Selection of a candidate from films that contain indium on the basis of surface energy

Which of 11 films that contain indium has a surface energy of 0.659 J/m² within 0.040 J/m²? To answer this, candidates were calculated one after another using PET-OMat-S as implemented in UPET 0.3.1. Earlier calculations provide the mean nearest-neighbour distance for every candidate. These values are collected in the following table.

```
candidate,crystal structure,film,mean nearest-neighbour distance (Å)
In3SbAs2(100),I-4m2,4.4 Å,2.666
LiInAg2(110),Heusler,4.7 Å,2.817
Ga4InSb2As3(010),Imm2,8.5 Å,2.555
Al2InN3(11-20),P3m1,6.5 Å,1.882
InNi3(10-10),P6_3/mmc,9.1 Å,2.492
Al2In2CoAu(11-20),R-3m,8.4 Å,2.509
In3Ni2(0001),P-3m1,10.6 Å,2.654
InP(110),rock salt,3.9 Å,2.546
Al2GaIn2P5(11-20),R3m,6.0 Å,2.395
InCd2CuS4(100),I-42m,11.3 Å,2.409
InN(001),rock salt,11.8 Å,2.333
```

Earlier results for films that contain indium show that those with a larger mean nearest-neighbour distance mostly have a lower surface energy, and this trend was used to guide the choice of candidates.

We began with InCd2CuS4(100), obtaining a surface energy of 0.801 J/m². This is too high, so a crystal with a larger mean nearest-neighbour distance was chosen next: InNi3(10-10), with a mean nearest-neighbour distance of 2.492 Å. It gives 1.283 J/m². For InNi3(10-10), the value departs from the target instead of approaching it. The mean nearest-neighbour distance alone therefore does not account for the trend. Since the result is too high, a candidate with a larger mean nearest-neighbour distance was selected, namely LiInAg2(110) (2.817 Å), which gives 0.622 J/m². The search thus ends with this crystal, whose value agrees with the target of 0.659 J/m² within the tolerance.